How the mean nearest-neighbour distance of WSeS (P-6m2) depends on biaxial strain in the (0001) plane: status of the search

My target is a mean nearest-neighbour distance of 2.4497 Å for WSeS (P-6m2), with a tolerance of 0.0007 Å. I vary the biaxial strain in the (0001) plane and calculate each setting with GFN1-xTB in tblite. I have set up calculations at -2.4, -1.6, -0.8 and 0 % only. Settings between these values are not possible.

I started at 0 %, which gives 2.4600 Å.

The value so far was too high. Since stretching a crystal usually moves its atoms apart, I moved to -1.6 %, on the side this points to, and obtained 2.4501 Å. With that, the target of 2.4497 Å is met within the tolerance, after two runs in total.